# Tuning the band gap of Na3LiS4 (P-6m2) by strain along [0001] under uniaxial stress

At which strain along [0001] under uniaxial stress does the band gap of Na3LiS4 (P-6m2) come to 1.21 eV, within 0.01 eV? We answer this with PBEsol calculations in VASP. Calculations are available only at -3, -2, -1 and 0 %.

A first run at 0 % returns 1.10 eV.

Starting from an extreme setting, the first run fell short of the target. With one side of the range excluded, -1 % was chosen next and gave 1.14 eV.

A straight line through the last two runs reaches the target at about -2.8 %. The nearest available setting, -3 %, gives 1.24 eV.

Drawing a straight line through the last two results gives about -2.4 % for the target. At -2 %, the nearest setting available, the result is 1.19 eV.

Neither -3 % nor -2 % reaches 1.21 eV within the tolerance, although the two neighbouring settings bracket it. A linear fit through both results gives about -2.4 %. The best available setting is -2 %, with 1.19 eV.

All runs are collected in the table below, in the order of execution.

```
strain (%)	band gap (eV)
0	1.10
-1	1.14
-3	1.24
-2	1.19
```